Search over strain along [001] under uniaxial stress for a chosen lattice thermal conductivity at 300 K of CaO (rock salt)

Target: a lattice thermal conductivity at 300 K of 23.22 W/(m K) for CaO (rock salt), within 0.60 W/(m K). Calculations with PBEsol in Quantum ESPRESSO search over strain along [001] under uniaxial stress. Only the settings -1.5, 0, +1.5 and +3 % are available for runs.

Run one: 0 %, with 25.23 W/(m K). One run cannot tell which way lowers the value. A run at +1.5 % gives 22.04 W/(m K). Between the neighbouring settings 0 % and +1.5 % the result passes 23.22 W/(m K), yet neither result is within tolerance. Closest: +1.5 %, with 22.04 W/(m K). Interpolating linearly gives about +0.9 %.